I wanted to find the biaxial strain in the (001) plane at which Ni5Ir3Si6Ge2 (Pm) has a volume per atom of 13.79 Å³ (tolerance 0.02 Å³), so I ran UPET with PET-OMat-S at several settings. Of all the settings, only -2, -1, 0, +1 and +2 % are open to me for runs.

At 0 %, the first result was 13.57 Å³.

The value so far was too low. Since stretching a crystal usually gives it more volume, I knew which side to go to, and the next run at +2 % gave 13.79 Å³.

That meets the target: at +2 % the value is 13.79 Å³. It took two runs in all.